Which of 15 crystals of three elements has a minimum direct gap of 0.9 eV, within 0.2 eV? To find out, I calculated the minimum direct gap for one candidate at a time. I used LAK in VASP. The table below shows the known mean atomic mass of each candidate.

```
candidate         structure  mean atomic mass (u)
NaAsSe2                 R3m                 63.96
Mg2TeSe                 R3m                 63.80
ScInO3                  R3m                 41.55
K3SbS4                I-43m                 45.91
Al2SbAs                 R3m                 62.66
Cd2SeS                P-4m2                 83.96
InHO2                  Pa-3                 36.96
Si3GeO8                C2/m                 23.74
BiPSe4                 Cmcm                 92.64
MgGeN2                I-42d                 31.24
Cs2PdCl4             P4/mmm                 73.43
Sr3P2O8                R-3m                 34.83
ScBiO3     cubic perovskite                 60.39
CsMgF3     cubic perovskite                 42.84
K2ZnH4               I4/mmm                 21.09
```

Among crystals of three elements, a higher mean atomic mass mostly goes with a smaller minimum direct gap. This is known from earlier results. It helps us choose the next candidate.

The search begins with MgGeN2. Its minimum direct gap is 3.4 eV. Since the value is too high, the search moves to a higher mean atomic mass. The next candidate is ScBiO3, with 60.39 u. It gives 1.4 eV. The last two results define a straight line. On this line, the target lies at a mean atomic mass of about 67.68 u. The next candidate is NaAsSe2, with 63.96 u. It gives 1.6 eV. For NaAsSe2, the value went further from the target. This does not fit the rule of thumb. The mean atomic mass alone does not decide the result. I continued the search. Since the value is too high, the search moves to a higher mean atomic mass. The next candidate is Cs2PdCl4, with 73.43 u. It gives 2.0 eV. The rule of thumb did not work for Cs2PdCl4. Its result moved away from the target. Clearly, the mean atomic mass is not the only factor. The search goes on. Since the value is too high, the search moves to a higher mean atomic mass. The next candidate is Cd2SeS, with 83.96 u. It gives 1.4 eV. The last result is above the target. So I looked for a higher mean atomic mass. BiPSe4 has a mean atomic mass of 92.64 u and gives 0.9 eV. The target is met by BiPSe4, with 0.9 eV. It took six runs to get there.